The target is a band gap of 4.230 eV for MgZnSi2N4 (Pc), within 0.030 eV, and the variable to adjust is the pressure. Each run was a calculation with r2SCAN+rVV10 in the unnamed code. Only a fixed set of settings was available for the calculations, namely 0, 5, 10 and 20 GPa, so the answer has to be one of these.

The first run, at 0 GPa, gives 4.058 eV. The first run used the setting at one end of the available range, and the value it gave was too low. This meant that only the settings on one side of it were left to try, so the next run used 5 GPa, which gave 4.248 eV. This meets the target: at 5 GPa the value is 4.248 eV, after two runs in total. If the runs are interpolated, a value of exactly 4.230 eV would occur at roughly 4.53 GPa.